We search among 11 films that contain aluminium for one whose electron affinity equals 3.886 eV to within 0.030 eV. Each candidate is calculated in turn, using rSCAN in VASP. Before these calculations, the crystal structures had been relaxed with a different method, namely r2SCAN. Before the search begins, it helps to recall the band gap of each candidate, which earlier calculations have already provided. These values are given in the following table.

| candidate | crystal structure | film | band gap (eV) |
|---|---|---|---|
| Al4GaSb2As3(11-20) | R3m | 8.3 Å | 1.18 |
| Al3AsPN(11-20) | P3m1 | 7.3 Å | 1.68 |
| AlN(10-10) | wurtzite | 16.2 Å | 3.21 |
| Al2GaInSb4(010) | Cm | 11.0 Å | 0.82 |
| Al4CO4(110) | Cmc2_1 | 9.6 Å | 0.28 |
| AlGaInAs3(11-20) | P3m1 | 8.2 Å | 1.43 |
| GaAlN2(11-20) | P3m1 | 6.3 Å | 2.63 |
| Al2GaSb2As(010) | Imm2 | 19.1 Å | 0.75 |
| AlIn2Sb3(100) | I-4m2 | 6.8 Å | 0.32 |
| InAlSb2(11-20) | P3m1 | 8.9 Å | 1.27 |
| Al2PN(100) | P-4m2 | 16.0 Å | 1.00 |

For films that contain aluminium, earlier results suggest that the band gap and the electron affinity tend to move in opposite directions: a larger band gap mostly comes with a smaller electron affinity. This guides the choice of candidates.

Our first calculation is for Al4GaSb2As3(11-20), and it returns an electron affinity of 4.157 eV. Being above the target, the result points toward a larger band gap, so we calculate AlGaInAs3(11-20) (1.43 eV) and find 3.968 eV. A linear estimate from the last two results places the target at a band gap of roughly 1.54 eV. Among those left, Al3AsPN(11-20), with 1.68 eV, is nearest, and its result is 3.888 eV. Because this result meets the target of 3.886 eV within the tolerance, this crystal is the one the search was after.